Selecting one of the chlorine-doped crystals by substitution energy

I looked among 11 chlorine-doped crystals for a substitution energy of 2.9 eV, within 0.2 eV. The substitution energy was calculated for one candidate after another, with SevenNet-l3i5 in SevenNet 0.13.0. I start from the distances to the site's neighbours obtained in earlier calculations, which the table below gives for each candidate.

\begin{tabular}{lrrr}
\hline
candidate & crystal structure & defect & mean distance to neighbours (Å) \\
\hline
SrTiO3 & P4/mbm & Cl-doped, cell of 30 atoms & 2.374 \\
Zn3CdTeS3 & P3m1 & Cl-doped, cell of 32 atoms & 2.766 \\
KLuS2 & C2/m & Cl-doped, −1.5\% biaxial strain in the (10-10) plane, cell of 36 atoms & 2.857 \\
PtIrO4 & Cmmm & Cl-doped, cell of 24 atoms & 2.187 \\
MgSiN2 & Pna2\_1 & Cl-doped, cell of 32 atoms & 2.326 \\
ZrHfSi2O8 & I-4 & Cl-doped, cell of 24 atoms & 2.382 \\
CdHgTeSe & R3m & Cl-doped, cell of 28 atoms & 3.057 \\
GeBi2Te2S2 & – & Cl-doped, sheet, cell of 28 atoms & 3.121 \\
Ba2TiSnO6 & P4mm & Cl-doped, cell of 40 atoms & 2.455 \\
Al3GaO6 & R3 & Cl-doped, cell of 40 atoms & 2.249 \\
ThSiS & I4/mmm & Cl-doped, cell of 30 atoms & 2.968 \\
\hline
\end{tabular}

I relied on a trend seen in earlier results for chlorine-doped crystals: where the distance to the site's neighbours is larger, the substitution energy mostly falls.

For the first candidate, Cl-doped MgSiN2, the substitution energy is 5.0 eV. The result lies above the target, so the next candidate was Cl-doped Zn3CdTeS3, with a larger distance to the site's neighbours of 2.766 Å. Its result is -0.9 eV. The linear estimate from the last two results is a distance to the site's neighbours of about 2.483 Å. Among the remaining crystals, Cl-doped Ba2TiSnO6 with 2.455 Å is nearest, and its result is 3.4 eV. I made three runs in total and did not find the crystal I was looking for. By the rule behind the search and the values obtained, its distance to the site's neighbours should lie between 2.455 Å and 2.766 Å. None of the candidates left untried falls in that window. The nearest value came from Cl-doped Ba2TiSnO6, with 3.4 eV.